Determination of the share of Cl replaced by Br that gives Cs2TeCl6 (Fm-3m) a prescribed lattice parameter a

Calculations with PBEsol in VASP are used to find the share of Cl replaced by Br at which the lattice parameter a of Cs2TeCl6 (Fm-3m) comes to 10.512 Å, allowing a deviation of 0.020 Å. It should be understood that results can be obtained solely at 0, 16.7, 50, 83.3 and 100 %.

At 50 %, the starting point, the result is 10.675 Å.

The result lies above the target. To establish which way to move, a second run is made at 16.7 %, yielding 10.516 Å.

This value lies within the tolerance, so no further runs are needed.